For MoP (WC type) we seek the pressure that brings its lattice parameter c to 3.1551 Å, allowing a tolerance of 0.0007 Å. The calculations are run with AM05 in VASP. The settings at which a run can be made are 0, 2, 4 and 6 GPa, and none besides.

Starting at 0 GPa, the result is 3.1699 Å. It is known that pressure usually shortens the lattice parameters. With the present result too high, that points us towards 4 GPa, and the calculation there gives 3.1600 Å. The straight line through the last pair of points crosses the target at about 6.0 GPa, so the next run is at 6 GPa, the nearest setting. It yields 3.1553 Å. This is within the tolerance, so the search stops here.